This search looks for the share of Tl replaced by Sn at which the formation energy of Hf4Tl3 (P6/mmm) comes to -0.14 eV/atom, to within 0.01 eV/atom. PBEsol calculations, run in GPAW 26.7.0. Runs are possible only at 0, 33.3, 66.7 and 100 %.

At 33.3 % the result is -0.02 eV/atom. Above target. One run does not show which way to go, so 0 % is tried next: 0.06 eV/atom.

The result moved away from the target, so 100 %, on the other side, is next: -0.14 eV/atom. This result is close enough to -0.14 eV/atom, and the search ends.

Below is each run from this entry, listed in the order it was made.

```
share replaced (%)  formation energy (eV/atom)
33.3                                     -0.02
0                                         0.06
100                                      -0.14
```